## Search over share of S replaced by Te for a target lattice parameter b in WMoS4 (single layer)

At which share of S replaced by Te does the lattice parameter b of WMoS4 (single layer) reach 5.993 Å, within 0.050 Å? Calculations with CHGNet 0.3.0 in the chgnet package answer this question. At present, runs can be set up at 0, 25, 50, 75 and 100 % only.

With the first setting, 0 %, the value is 5.530 Å. A value that is too low, from a first run at an extreme setting, leaves settings on one side only. Next in line was 50 %, which gave 5.721 Å. Right direction, not far enough. Going further, to 75 %, gives 6.023 Å. This lies within the tolerance, and the search ends here.